Searching among crystals of the Cu3Au type for a given density

Among 12 crystals of the Cu3Au type, which reaches a density of 11.7 g/cm³ to within 0.5 g/cm³? VASP calculations with PBE, one candidate at a time, will tell. The mean atomic mass of each candidate is already known:

| candidate | mean atomic mass (u) |
|---|---|
| Ti3Al | 43 |
| Li3Cu | 21 |
| Li3Cd | 33 |
| Nb3Si | 77 |
| Zn3Au | 98 |
| TiPt3 | 158 |
| Co3Ag | 71 |
| VPd3 | 93 |
| Ga3Ge | 70 |
| AgAu3 | 175 |
| Rh3Ir | 125 |
| LuPd3 | 124 |

Guide for the choice: in earlier results for crystals of the Cu3Au type, the density was mostly higher where the mean atomic mass was higher.

Li3Cd comes first and gives 3.0 g/cm³.

Below the target. Next is LuPd3, whose mean atomic mass is higher at 124 u, with a result of 12.0 g/cm³.

This crystal matches the target value 11.7 g/cm³, so the search stops after two runs.